Task: find the biaxial strain in the (001) plane that brings the band gap of LiScCoH5 (P4/nmm) to 0.322 eV (tolerance 0.010 eV). Method: TPSS, program: Quantum ESPRESSO 7.5. Before these calculations, the structures were relaxed with PBE. Only the following settings are available for calculation: -3, -1.5, 0, +1.5 and +3 %.

Starting at 0 % gives 0.249 eV. The value is too low, and the direction is not yet known. A second run at +3 % gives 0.192 eV. The linear estimate from the last two runs is about -3.8 %. The next run is at the nearest setting, -3 %, and gives 0.340 eV. Target bracketed by -3 % and 0 %. Next run at -1.5 %: 0.291 eV. The search ends without a match. The neighbouring settings -3 % and -1.5 % give results on either side of 0.322 eV, and both lie outside the tolerance. The nearer of the two is -3 % (0.340 eV). Linear interpolation places the target at about -2.4 %.